The Debye temperature across crystals of space group F222 that contain germanium and the search for a chosen value

Among 9 crystals of space group F222 that contain germanium, the search is for a crystal with a Debye temperature of 486 K, within 6 K, and the candidates are taken one by one and calculated with PET-MAD-S 1.6 using UPET. Already known for each candidate is the mean atomic mass, which the following table lists.

```
candidate   mean atomic mass (u)
TiMoSi2Ge2                  57.5
TiVSi2Ge2                   50.0
HfNbGe4                     93.7
ZrTiSi2Ge2                  56.8
TiWSi2Ge2                   72.2
TiNbGe4                     71.9
ZrNbGe4                     79.1
HfTiSi2Ge2                  71.3
TiTaSi2Ge2                  71.7
```

The choice of candidates is guided by earlier results for crystals of space group F222 that contain germanium, in which the Debye temperature is mostly lower where the mean atomic mass is higher.

Starting with ZrNbGe4, the calculation gives a Debye temperature of 437 K.

Because the value is below the target, TiTaSi2Ge2 is tried next, since its mean atomic mass of 71.7 u is lower. It returns 488 K.

This is accordingly the crystal that the search set out to find.